### Searching crystals that contain germanium for a wanted mean nearest-neighbour distance

Which of 17 crystals that contain germanium has a mean nearest-neighbour distance of 2.071 Å, within 0.030 Å? We calculate the mean nearest-neighbour distance for one candidate at a time with rev-vdW-DF2 in VASP.

Below we list the mean atomic mass, which is already available for all candidates.

```
candidate    structure  mean atomic mass (u)
Ge2TeSe         Pmn2_1                  88.0
GePSe3            C2/m                  68.1
GeSnS2              Cc                  63.9
SiGe7             Amm2                  67.1
GeSnSb4Te8        C2/m                 121.4
V2Ge2O5          P-3m1                  36.3
GeBi2P2I2         R-3m                 115.2
GePbS2          Pmc2_1                  86.0
Ge8TeSe5S2          Pm                  73.0
Nb2Si6Ge3C5       P3m1                  39.5
GeSnO2            I4mm                  55.8
GeBr4            P-43m                  78.4
GeSnBi2S5          R3m                  85.5
Ge3SO6          P2_1/m                  34.6
Sc2Ge3Se6          R3m                  71.1
CuGe2Pb3O6        P4mm                  77.2
MgTiGe2Te5        P3m1                  95.0
```

Earlier results for crystals that contain germanium show that those with a higher mean atomic mass mostly have a larger mean nearest-neighbour distance, which helps guide the choice here.

The search opens with Sc2Ge3Se6, and its mean nearest-neighbour distance is 2.629 Å.

With the result above the target, we try Ge3SO6, whose mean atomic mass of 34.6 u is lower. Its result is 1.724 Å.

A linear estimate from the last two results points to a mean atomic mass near 48.6 u. The nearest remaining candidate is GeSnO2, at 55.8 u, which yields 2.123 Å.

That is too high, so we turn to a crystal with a lower mean atomic mass: Nb2Si6Ge3C5, whose mean atomic mass is 39.5 u. It gives 2.061 Å.

So this crystal is the one sought, found in four runs.